This search looks for the biaxial strain in the (0001) plane that brings the density of NbWSe2S2 (P-6m2) to 7.35 g/cm³. A deviation of up to 0.02 g/cm³ is accepted. All runs use PBE+D3(BJ) in GPAW. The set of possible settings was limited to -1, 0, +1 and +2 %.

At 0 %, the calculation yields 7.21 g/cm³.

The value obtained so far is too low. Since stretching a crystal usually lowers its density, the search moves to −1 %. This run gives 7.34 g/cm³. The result falls within the tolerance. In total, the search took two runs.